We want to find the pressure at which Y2CuO4 (I4/mmm) has a volume per atom of 11.93 Å³, give or take 0.03 Å³. To get there, we run PET-OMat-S in UPET 0.3.1. The runs are limited to 0, 2, 4, 6 and 8 GPa, with nothing in between.

We start at 0 GPa and get 12.56 Å³. We know that pressure lowers the volume per atom. With the current value too high, the sensible next step is 4 GPa, and that gives 12.22 Å³. The linear estimate from the last two runs puts the target at about 7.4 GPa. At 8 GPa, the nearest option, we get 11.93 Å³. That's within the tolerance of the target, so we can stop here.